### Solution sheet: strain along [0001] under uniaxial stress and the density of Li3Zr2Ir3B (R3m)

We look for the strain along [0001] under uniaxial stress that brings the density of Li3Zr2Ir3B (R3m) to 10.72 g/cm³. A deviation of 0.01 g/cm³ is allowed. The method is PET-OMAD-S, in UPET 0.3.1. The available settings are -2.25, -1.5, -0.75 and 0 %, and no others.

Start at 0 %. The result is 10.63 g/cm³. The result is too low. Recall that stretching a crystal usually lowers its density. We therefore try −0.75 % and get 10.67 g/cm³. Draw a straight line through the last two results. It meets the target near −1.69 %. So the next run is at −1.5 %, which gives 10.72 g/cm³. This meets the target 10.72 g/cm³. No further runs are needed.

The table gives every run from above, in the order of calculation.

| strain (%) | density (g/cm³) |
|---|---|
| 0 | 10.63 |
| −0.75 | 10.67 |
| −1.5 | 10.72 |